### Looking through crystals that contain sulfur for a suitable effective hole mass

Using SIESTA 5.4.2 with AM05, the effective hole mass is calculated for one candidate at a time, to find which of 8 crystals that contain sulfur has a value of 0.40 mₑ, within 0.01 mₑ. For the relaxation of the crystal structures, r2SCAN was used, a different method from the one behind these values.

Earlier calculations give the minimum direct gap for every candidate, as shown in the following table.

```
candidate    structure  minimum direct gap (eV)
Cd5SeS4             Cm                    1.060
Ca3SeS2          P-3m1                    2.921
Ta2S5             C2/c                    0.491
ZnCd5Se3S3        P3m1                    0.840
Ba3SeS2          P-3m1                    2.465
Sr3SeS2          P-3m1                    2.924
LaScB2S6           R-3                    1.955
Zn2Cd3Se2S3        R3m                    0.893
```

Previous results for crystals that contain sulfur indicate that the effective hole mass is mostly larger where the minimum direct gap is larger. This relation guided the search.

The first calculation is for Sr3SeS2 and gives 0.52 mₑ. The result lies above the target, so Ba3SeS2 is tried next, as its minimum direct gap is smaller (2.465 eV). It gives 0.53 mₑ. The result for Ba3SeS2 moved away from the target, against the rule of thumb, so the minimum direct gap is not all that counts. The search goes on from here. Since the result is above the target, a crystal with a smaller minimum direct gap is chosen next. This is LaScB2S6, whose minimum direct gap is 1.955 eV, and it gives 0.68 mₑ. Here the rule of thumb fails, because the result for LaScB2S6 moved away from the target. The minimum direct gap alone does not decide the outcome, so the search continues. Since the result is above the target, a crystal with a smaller minimum direct gap is chosen next. This is Ta2S5, whose minimum direct gap is 0.491 eV, and it gives 0.40 mₑ. Since this lies within the tolerance, this crystal is the one being searched for.